The question is which of 13 crystals that contain lead has an effective electron mass of 0.36 mₑ, within 0.01 mₑ. The effective electron mass is calculated one candidate at a time with AM05 in SIESTA. The table below gives the minimum direct gap of each candidate, taken from earlier calculations.

```
candidate	structure	minimum direct gap (eV)
PbTe	rock salt	0.81
MgPbS2	P3m1	1.76
TaPb2SbO6	Amm2	0.87
PbTiO3	Amm2	2.25
PbS	rock salt	0.42
CsPbI3	I4/mcm	1.49
HfSnPb2O6	I4mm	2.65
MgPbTeSe	R3m	1.06
Sr2ZrPbO6	P4/mmm	0.82
Sr2HfPbO6	I4/m	2.04
AgPbI3	Cmcm	1.81
Pb5Te4S	I4/mmm	0.45
MgHfTiPbO6	F-43m	1.86
```

The choice of candidates follows a trend seen in earlier results for crystals that contain lead. In these, a larger minimum direct gap usually comes with a larger effective electron mass. The first candidate is PbTe. Its effective electron mass comes out as 0.13 mₑ. The result falls short of the target. So we choose AgPbI3, whose minimum direct gap is larger at 1.81 eV. Its result is 0.36 mₑ. This crystal meets the requirement. The search ends after two runs.